The question here is at which strain along [100] under uniaxial stress the volume per atom of CrPb2O5 (C2/m) reaches 16.340 Å³, within 0.009 Å³. Calculations with PET-MAD-S 1.6 in UPET answer it. One thing to be aware of is that the setting cannot be varied freely. Runs are possible at -0.8, 0, +0.8 and +1.6 % and at no other values.

I started at −0.8 %, which gives 16.217 Å³.

The current result is too low, and stretching a crystal usually gives it more volume. Putting those two together, the next setting to try was +0.8 %. It gave 16.336 Å³.

This result is within the tolerance, which ends the search.